Calculations with PBE in CP2K 2026.2 are used to find the biaxial strain in the (001) plane at which the density of Zr3HfO8 (P-4m2) matches 6.786 g/cm³, with a tolerance of 0.010 g/cm³. Runs were possible at 0, +0.75, +1.5 and +2.25 % only, and the discussion below is confined to these settings.

The search begins at +0.75 %, where the result is 6.955 g/cm³. At +1.5 %, the calculation gives 6.870 g/cm³. This setting was selected because the preceding value was too high and because stretching a crystal usually lowers its density. The straight line defined by the last two results crosses the target at roughly +2.24 %. The run at +2.25 %, the nearest setting, gives 6.785 g/cm³. As this value is within the tolerance of the target, the search is concluded, having required three runs in total.